## Finding the right pressure for a chosen lattice parameter a in BaSrZr2O6 (P4/mmm)

The question here is which pressure brings the lattice parameter a of BaSrZr2O6 (P4/mmm) to 5.855 Å, within 0.003 Å. We answer it with PBEsol calculations in SIESTA 5.4.2. The possible settings are 0, 1.5, 3, 4.5 and 6 GPa. Runs at other values are not an option.

At 6 GPa, the first calculation comes out at 5.822 Å. Physics gives a clear hint here, since pressure usually shortens the lattice parameters. As the value so far is too low, the next step is 3 GPa, which yields 5.854 Å. This is close enough to the target of 5.855 Å, and the search stops.